This search looks for the share of Gd replaced by Li at which the volume per atom of GdAg (CsCl type) comes to 23.6 Å³, to within 0.4 Å³. PBEsol calculations, run in VASP. The available settings are 0, 25, 50, 75 and 100 %, and no others can be run.

The starting run, at 25 %, yields 22.3 Å³.

The value is below target. To find the direction, a second run at 75 % gives 18.5 Å³.

A straight line through the last two runs reaches the target near 8 %. Nearest available setting 0 % gives 23.5 Å³.

Close enough to the target of 23.6 Å³. Search finished.

Below is each run from this entry, listed in the order it was made.

| share replaced (%) | volume per atom (Å³) |
|---|---|
| 25 | 22.3 |
| 75 | 18.5 |
| 0 | 23.5 |